On the density of states near the Fermi level of crystals that contain selenium and the choice of a crystal with a set value

To find which of 8 crystals that contain selenium reaches a density of states near the Fermi level of 0.32 states/eV per atom to within 0.01 states/eV per atom, candidates were calculated in turn using vdW-DF3-opt2 as implemented in Quantum ESPRESSO 7.5. The mean atomic mass of each candidate is already known and is listed in the following table.

```
candidate          structure  mean atomic mass (u)
CuGeAsSe                 R3m                  72.5
ZrTiSe4                 P2/m                  75.8
KNbSe3      cubic perovskite                  73.8
Nb2PdSe2S4              C2/m                  64.3
Hf2TeSe2S               P3m1                 112.4
Pt2TeSe2S               P3m1                 118.0
Sc2GeSe4                 R3m                  68.3
Cd3Te2Se               P-3m1                 111.9
```

For crystals that contain selenium, earlier calculations indicate that the density of states near the Fermi level is mostly higher where the mean atomic mass is higher. The search made use of this.

A calculation for Sc2GeSe4, the first candidate, yields 0.16 states/eV per atom. Since the value falls short of the target, the next candidate is Hf2TeSe2S, whose mean atomic mass is higher at 112.4 u. Its result is 0.22 states/eV per atom. Too low a value calls for a higher mean atomic mass, so Pt2TeSe2S, with 118.0 u, follows and gives 0.33 states/eV per atom. This crystal is therefore the one that was sought, and the search ended there.